Which of 14 crystals that contain magnesium has an effective electron mass of 0.16 mₑ, within 0.01 mₑ? The effective electron mass was calculated for one candidate at a time with PBEsol in VASP.

The minimum direct gap of each candidate is known from earlier calculations and is listed in the table below.

```
candidate             minimum direct gap (eV)
Mg2GaAgS4 (I-42m)                       2.074
Mg2Zn2SiGeO8 (Imm2)                     2.434
Mg3SeS2 (I-4m2)                         2.870
MgAlGaSe4 (I-4)                         2.220
Mg2Cd2HgS5 (R3m)                        0.872
Mg7ZnO8 (P2/m)                          3.749
Mg2Zn3CdS6 (P3m1)                       1.742
MgZn5O6 (C222)                          1.005
Mg2Cd5S7 (R3m)                          1.329
Mg3SbP (P3m1)                           0.711
MgAl3GaCdO8 (R3m)                       3.115
MgSnAsP (I2_12_12_1)                    0.864
Mg4TeSe3 (P3m1)                         1.589
Mg3CdTe3Se (Pmm2)                       1.615
```

Earlier results for crystals that contain magnesium show that those with a larger minimum direct gap mostly have a larger effective electron mass. This tendency guides the choice of the next candidate.

For Mg2Zn3CdS6, the first candidate, the calculated effective electron mass is 0.20 mₑ.

The next candidate is Mg2Cd5S7, selected for its smaller minimum direct gap of 1.329 eV, since the previous value was too high. Its result is 0.16 mₑ.

This crystal meets the target within the tolerance and is the one sought.